This section asks what shear strain between [110] and [001] brings the mean nearest-neighbour distance of Ge (diamond) to 2.445 Å. A tolerance of 0.001 Å applies, and the calculations use PBEsol in Quantum ESPRESSO 7.5. Calculations are available only at 0, +1.2, +2.4 and +3.6 %.

The initial run is made at 0 % and gives 2.457 Å. The opening run, at an outermost setting, returned a value above the target. All remaining candidates lie on one side of it. The search continues with +2.4 %, which gives 2.445 Å. The target of 2.445 Å is thus met within the tolerance. The search ends after two runs.